The task is to find the biaxial strain in the (0001) plane at which Hf2TiN3 (P-3m1) has a density of 11.52 g/cm³, to within 0.03 g/cm³. The density is calculated with PBEsol in Quantum ESPRESSO. Keep in mind that the crystal can be computed at -4.5, -3, -1.5 and 0 % only.

Starting at -3 %, we obtain 11.94 g/cm³.

The value so far is too high. Since stretching a crystal usually lowers its density, the next setting to try is 0 %, which gives 11.53 g/cm³.

This meets the target of 11.52 g/cm³ within the tolerance, and the search ends.